Target: a density of 6.03 g/cm³ for CdHgS2 (P3m1), within 0.01 g/cm³. Setting to vary: biaxial strain in the (10-10) plane. Each value is calculated with PET-MAD-S 1.6 in UPET. The setting is limited to a fixed set. It can take 0, +0.8, +1.6 and +2.4 %, and nothing in between.

First run: 0 %. Result: 6.07 g/cm³.

The value so far is too high. Since stretching a crystal usually lowers its density, the next setting is +0.8 %. It gives 6.03 g/cm³.

Close enough. The search stops after two runs.